Candidate crystals of three elements for a prescribed volume per atom

Which of 8 crystals of three elements has a volume per atom of 10.717 Å³, within 0.700 Å³? Calculations with PBEsol in VASP are run for one candidate at a time.

The table below lists the candidates together with their mean atomic mass, which is already known.

| candidate | structure | mean atomic mass (u) |
|---|---|---|
| SiGe6Sn | R3m | 72.8 |
| Mo3Ge5Sn2 | I-4m2 | 88.8 |
| ZnCd3Te4 | Cm | 114.1 |
| BiSbSe3 | C2/m | 113.5 |
| V3AlC2 | P6_3/mmc | 34.0 |
| KCuTe | P6_3/mmc | 76.7 |
| HfZnO3 | R3c | 58.4 |
| MgCd4O5 | P6_3mc | 55.4 |

Among crystals of three elements, the mean atomic mass and the volume per atom mostly rise together, according to earlier results. The search uses this relation.

1. For the first candidate, Mo3Ge5Sn2, the volume per atom is 22.977 Å³.
2. Too high a value calls for a lower mean atomic mass. The candidate MgCd4O5, with 55.4 u, is calculated next and gives 15.449 Å³.
3. Fitting a straight line through the last two results points to a mean atomic mass of about 34.4 u. V3AlC2 is the closest candidate left, at 34.0 u, and gives 10.708 Å³.

With this result the sought crystal is found. The search is complete.